# Crystals of space group Pmc2_1 selected by their minimum direct gap

One by one, 11 crystals of space group Pmc2_1 are calculated with HSE06@PBE in GPAW, with the goal of finding a minimum direct gap of 4.5 eV within 0.2 eV. Before these calculations, the crystal structures had been relaxed with PBE+D3(BJ).

The following table gives the mean atomic mass, already available for all candidates.

```
candidate	mean atomic mass (u)
TeO2	53.2
BiSbTe3	142.7
Sn2SeS3	68.8
W2TeSe3	122.0
Mo2TeSe3	92.7
SeO2	37.0
BiSbS2I2	108.1
BiSbSe2I2	123.7
SO2	21.4
WMoTeSe3	107.4
Sb2PI2Cl	94.0
```

Earlier results for crystals of space group Pmc2_1 show that those with a higher mean atomic mass mostly have a smaller minimum direct gap. This trend guides the choice among the candidates.

We begin with SeO2, for which the calculation gives 5.2 eV.

As the value is too high, the next candidate should have a higher mean atomic mass. For TeO2, with 53.2 u, the calculation gives 4.4 eV.

That crystal meets the target within the tolerance, so the search concludes here, having taken two runs.